Our question is this: which biaxial strain in the (100) plane brings the volume per atom of ScAl2InN4 (Pm) to 12.41 Å³, to within 0.01 Å³? To find out, we run calculations with SevenNet-l3i5+D3(BJ) in SevenNet. The available settings are 0, +0.5, +1 and +1.5 %, and runs can only be done at these values.

The first run, at +0.5 %, gives 12.46 Å³.

The current result is too high. We can use what we know, namely that stretching a crystal usually gives it more volume, to pick 0 % as the next setting. It gives 12.41 Å³. The run at 0 % gives 12.41 Å³, which meets the target. We can stop here, after two runs.